We searched for the share of Si replaced by Ge at which the Debye temperature of Si (diamond) equals 306 K to within 10 K. All runs used PET-MAD-S 1.6 as implemented in UPET 0.3.1. Only the settings 0, 25, 50, 75 and 100 % can be computed.

The starting point was 0 %, which gave 595 K. The search began at an extreme setting. That run gave a value above the target. All remaining candidates therefore lie on one side. The next run, at 50 %, gives 412 K. A linear estimate from the last two runs places the target near 79 %. We used the nearest available setting, 75 %, and obtained 355 K. A straight line through the last two runs reaches the target at about 96 %. The nearest available setting is 100 %, which gave 303 K. This meets the tolerance. In total, the search required four runs.